The search looks among 15 crystals that contain phosphorus for one with a mean nearest-neighbour distance of 2.0012 Å, within 0.0300 Å. Each candidate is calculated in turn with r2SCAN+D3(BJ) in GPAW 26.7.0. The mean atomic mass is already available for each candidate. It is shown in the table.

```
candidate	structure	mean atomic mass (u)
CuBiPCl	P3m1	84.74
AlGa3P4	Cm	45.01
Al2PN	P3m1	24.74
AlB5PN5	P3m1	15.17
MgSiP2	P3m1	28.58
GaIn3P4	Amm2	67.26
GaBPN	P-6m2	31.38
P4S5	P2_1/m	31.58
TaBiP2Cl2	P-6m2	87.13
Al2GaAs2P	I-4m2	50.75
MoPI	P6_3mc	84.61
Al3GaAs2P2	P3m1	45.31
AlGaBP3	P3m1	33.41
AlGa2P3	I-4m2	43.23
Al4As3P	I-42m	45.46
```

For crystals that contain phosphorus, earlier results link a higher mean atomic mass with a larger mean nearest-neighbour distance in most cases. The choice of the next candidate followed this rule.

The search begins with MoPI, which gives 2.5588 Å. This lies above the target. A lower mean atomic mass is needed. AlGa2P3 has 43.23 u and gives 2.3609 Å. The result is too high. The next crystal, AlB5PN5, has a lower mean atomic mass of 15.17 u. It yields 1.6092 Å. The last two results define a straight line. It reaches the target near a mean atomic mass of 29.80 u. MgSiP2, with 28.58 u, is closest. It yields 2.2658 Å. A straight line through the two latest results points to a mean atomic mass near 23.18 u. Al2PN has a mean atomic mass of 24.74 u, the closest among those left. The result is 2.0191 Å. This crystal is therefore the one sought.